The goal is a crystal with a shear modulus of 107.0 GPa. A deviation of up to 6.0 GPa is accepted. There are 11 crystals that contain boron to choose from. We calculate them one by one with r2SCAN in the unnamed code. The formation energy of each candidate is known from earlier calculations. The values are listed below.

| candidate | formation energy (eV/atom) |
|---|---|
| MgAl3B8 (Pmmm) | -0.1214 |
| YB6 (Pm-3m) | -0.4686 |
| Ta2VB6 (R-3m) | -0.6970 |
| VB2 (P6/mmm) | -0.7752 |
| Mg2Ni3B (R-3m) | -0.1892 |
| GaBP2 (P3m1) | -0.2169 |
| Mo2BAs (P-6m2) | -0.1691 |
| NiB (Cmcm) | -0.2450 |
| LuB2C2 (P4/mbm) | -0.5286 |
| ThWB4 (Cmmm) | -0.5591 |
| HfNbB4 (P6/mmm) | -0.9135 |

Earlier results for crystals that contain boron show that those with a higher formation energy mostly have a lower shear modulus. This guides the choice of candidate.

The search begins with VB2, which gives a shear modulus of 256.3 GPa.

The value exceeds the target. A higher formation energy is called for. Mo2BAs has -0.1691 eV/atom and gives 133.8 GPa.

This lies above the target. We therefore try MgAl3B8, whose formation energy is higher, at -0.1214 eV/atom. Its result is 109.3 GPa.

This crystal meets the target of 107.0 GPa. No more candidates need testing.